PtBi2 (P31m): finding the right biaxial strain in the (0001) plane for a target mean nearest-neighbour distance

Looking for the biaxial strain in the (0001) plane that puts the mean nearest-neighbour distance of PtBi2 (P31m) at 2.7915 Å to within 0.0004 Å, using PET-MAD-S 1.6 calculations in UPET. The available settings are limited to -1.2, 0, +1.2 and +2.4 %, and the answer must be sought among these.

Starting point 0 %, result 2.7903 Å. Below target. A second run at -1.2 % should show the direction. It gives 2.7913 Å. Close enough to 2.7915 Å, so we're done.